Problem: which of 10 crystals that contain antimony has a density of 4.46 g/cm³, within 0.10 g/cm³? The density is calculated with PBE+D3(BJ) in GPAW, one candidate at a time. The table below gives the known mean atomic mass of each candidate.

\begin{tabular}{lrr}
\hline
candidate & structure & mean atomic mass (u) \\
\hline
NbSbC2 & P6\_3mc & 60 \\
AlGa2Sb3 & P3m1 & 89 \\
InSb & zinc blende & 118 \\
In6SbAs2P3 & P31m & 88 \\
SbAsTe2S & R3m & 97 \\
FeSbS4 & Cm & 51 \\
VSbCl8 & Cmmm & 46 \\
PtSb2 & I4/mmm & 146 \\
HfSbCl & P3m1 & 112 \\
InSb3Te6 & Cm & 125 \\
\hline
\end{tabular}

In earlier results for crystals that contain antimony, the mean atomic mass and the density mostly rise together: a higher mean atomic mass, a higher density. This trend guides the search among the candidates. First candidate: InSb3Te6, with 6.70 g/cm³. To lower the result, AlGa2Sb3 is taken next, with a lower mean atomic mass of 89 u. It gives 5.10 g/cm³. Too high. Next is a crystal with a lower mean atomic mass, namely NbSbC2 (60 u), which gives 5.68 g/cm³. Contrary to the rule of thumb, NbSbC2 lies further from the target. Hence the mean atomic mass does not decide alone, and the search goes on. To lower the result, VSbCl8 is taken next, with a lower mean atomic mass of 46 u. It gives 3.05 g/cm³. From the last two results, a straight line places the target near a mean atomic mass of 54 u. Nearest among those left: FeSbS4 (51 u). Result: 4.44 g/cm³. This crystal meets the target 4.46 g/cm³ within the tolerance, so it is the one sought. The search ends after five runs.